# Using the biaxial strain in its plane to reach a given mean nearest-neighbour distance for AlCl3 (single layer)

Using GPAW with r2SCAN, we search for the biaxial strain in its plane at which the mean nearest-neighbour distance of AlCl3 (single layer) equals 2.3209 Å within 0.0010 Å. Calculations can only be run at the following settings: -1, 0, +1 and +2 %.

The first calculation is made at 0 % and gives 2.3280 Å.

The value so far is too high. Since stretching a crystal usually moves its atoms apart, the next setting should be −1 %, which gives 2.3212 Å.

This result is close enough to the target, so no further runs are needed.